The aim is to find, among 12 crystals of space group R3, a crystal whose minimum optical phonon frequency is 128.15 cm⁻¹ to within 2.00 cm⁻¹. Each candidate is calculated in turn with MACE-MPA-0 using MACE. For each candidate, the bulk modulus is known from previous calculations and is shown below.

```
candidate  bulk modulus (GPa)
Mn3FeGe4                  108
MgCdGe2O6                 157
Mg2HfSnO6                 149
ScGaO3                    141
NiPd3Si4                  138
NiPbBi2O6                  96
VCr3Si4                   174
Mn3MoGe4                  103
ZnSn2PbO6                 141
LiAlSn2O6                 143
TiMn2SnO6                 163
Hf2ZnCdO6                 142
```

Since earlier results for crystals of space group R3 show that a higher bulk modulus mostly comes with a higher minimum optical phonon frequency, that relation is used to decide which candidate to try. First up is TiMn2SnO6, with a result of 136.94 cm⁻¹. Being too high, this calls for a candidate with a bulk modulus that is lower. MgCdGe2O6, at 157 GPa, gives 129.41 cm⁻¹. Since this meets the target value 128.15 cm⁻¹, the search is finished.